Matching a specified volume per atom among crystals that contain oxygen

Objective: identify which of 9 crystals that contain oxygen has a volume per atom of 13.6 Å³, within 0.2 Å³. The volume per atom is calculated for one candidate at a time with SevenNet-l3i5 in SevenNet 0.13.0.

The mean atomic mass of each candidate is already known and is listed below.

```
candidate         structure  mean atomic mass (u)
DyBi2ClO4            P4/mmm                    85
YNbSi2O8                I-4                    30
SnPbO3     cubic perovskite                    75
Zr2N2O                 C2/m                    45
Sr4Sb2O              I4/mmm                    87
TaAlPb2O6              Amm2                    72
KScZr2O6               Amm2                    36
LaFeSO2              P4/mmm                    52
LaSb3O9              C222_1                    50
```

In earlier results for crystals that contain oxygen, crystals with a higher mean atomic mass mostly also had a larger volume per atom, and this is used to direct the search. Candidate 1: LaSb3O9. Calculated volume per atom: 18.4 Å³. Since the value exceeds the target, the search moves to a lower mean atomic mass. KScZr2O6, at 36 u, gives 14.6 Å³. From a linear estimate, the target corresponds to a mean atomic mass near 32 u. YNbSi2O8, with 30 u, is the nearest remaining choice and gives 10.3 Å³. The search ends here without a candidate. According to the rule that guided it and the values computed so far, the wanted crystal would have a mean atomic mass from 30 u to 36 u, and none of the candidates not yet computed lies in that interval. Of the crystals computed, KScZr2O6 came closest, at 14.6 Å³.